Candidates from crystals of space group P2_1/c that contain oxygen with a required density

We look for a crystal among 9 crystals of space group P2_1/c that contain oxygen whose density is 6.98 g/cm³, to within 0.10 g/cm³. Each candidate is calculated in turn with PBE, using VASP.

To guide the choice, the table below gives the known mean atomic mass of every candidate.

| candidate | mean atomic mass (u) |
|---|---|
| La2ScInO6 | 53.36 |
| Ba2Bi2O5 | 85.85 |
| NbAlO4 | 30.65 |
| Ca2VInO6 | 34.19 |
| K6Si2O7 | 26.85 |
| ZnAg2O2 | 62.62 |
| Na2CuGe2O6 | 31.89 |
| ScTaO4 | 48.32 |
| Ba2As2O5 | 56.06 |

Since earlier results for crystals of space group P2_1/c that contain oxygen show that a higher mean atomic mass mostly goes with a higher density, the mean atomic mass serves as a guide in this search.

Starting with La2ScInO6, we obtain a density of 6.32 g/cm³. The result lies below the target. We therefore move to a higher mean atomic mass and calculate Ba2As2O5 (56.06 u), which yields 5.04 g/cm³. The step to Ba2As2O5 increased the distance to the target. Clearly the mean atomic mass does not account for everything, so we continue. Since the value is too low, the next candidate is Ba2Bi2O5, with a higher mean atomic mass of 85.85 u. Its result is 7.22 g/cm³. That is above the target, so we choose ZnAg2O2, whose mean atomic mass of 62.62 u is lower. It gives 6.92 g/cm³. This is the crystal that was looked for, so the search ends here.